### Screening crystals of space group Pm-3m for a target volume per atom

To find which of 12 crystals of space group Pm-3m has a volume per atom of 11.19 Å³ within 0.80 Å³, I calculated the volume per atom for one candidate at a time with PBE in VASP 6.6.1. For each candidate the mean atomic mass is already available:

| candidate | mean atomic mass (u) |
|---|---|
| Lu3PbF | 150 |
| Ti4N3O | 31 |
| Zn3N4 | 36 |
| Cu4Sn | 75 |
| B6Br | 21 |
| LiHf3Si | 114 |
| Si2B3 | 18 |
| Hf4Br | 159 |
| TiIn4 | 101 |
| Hf4Te | 168 |
| In3Mo3Te | 109 |
| Cs3C2 | 85 |

What helps in picking candidates is that, for crystals of space group Pm-3m, earlier results mostly pair a higher mean atomic mass with a larger volume per atom.

Starting with Hf4Br, the result is 28.99 Å³. The result is above the target, so I moved to a crystal with a lower mean atomic mass, namely Cu4Sn (75 u). That gives 22.22 Å³. That is too high, so the next candidate should have a lower mean atomic mass: B6Br, with 21 u. It gives 10.89 Å³. So this crystal is the one, found after three runs.